In this part we want to find which of 10 crystals of four elements has an effective hole mass of 0.91 mₑ, within 0.08 mₑ. The effective hole mass is calculated for one candidate at a time with LDA in Quantum ESPRESSO. Earlier calculations give us the band gap of each candidate, listed in the following table.

| candidate | structure | band gap (eV) |
|---|---|---|
| SrCaC2O6 | R-3 | 4.942 |
| B3SbAsP | Imm2 | 0.485 |
| CuBSeS | I2_12_12_1 | 1.474 |
| AlInHgSe4 | I-4 | 0.808 |
| ScGa2InO6 | P-3m1 | 2.367 |
| AlInAsP | P3m1 | 0.796 |
| AlGaHgS4 | I-4 | 1.744 |
| CaZnSeS | P3m1 | 1.751 |
| Ca2SiGeO6 | Fm-3m | 2.473 |
| AlIn4As2P3 | R3m | 0.359 |

Previous results for crystals of four elements suggest that the band gap and the effective hole mass tend to rise together: a larger band gap mostly means a larger effective hole mass. We let this guide our choice.

We started with CuBSeS, which gives 0.58 mₑ. The result is too low. CaZnSeS, with a band gap of 1.751 eV, is a candidate with a larger band gap, and it gives 0.45 mₑ. For CaZnSeS, the result moved away from the target, against the rule of thumb, so the band gap is not all that counts. We carried on with the search. To bring the value up, the next crystal needed a larger band gap. I took Ca2SiGeO6, with 2.473 eV, and the result was 0.87 mₑ. So this is the crystal we were looking for.